### Pressure as a control parameter for the volume per atom of LiO (P6_3/mmc)

For LiO (P6_3/mmc), the pressure is sought at which the volume per atom comes to 8.0 Å³, with a tolerance of 0.1 Å³. Each run is a PBEsol calculation in Quantum ESPRESSO 7.5. Calculations are available only at 0, 1.5, 3, 4.5 and 6 GPa.

At 6 GPa, the starting point, the value is 7.5 Å³. It is known that pressure lowers the volume per atom. Given a result that is too low, the search continued with 4.5 GPa, which gave 7.6 Å³. From a linear estimate through the last two points, the target lies at about -1.5 GPa. The next run therefore uses 0 GPa and gives 8.0 Å³. This lies within the tolerance, and the search ends after three runs.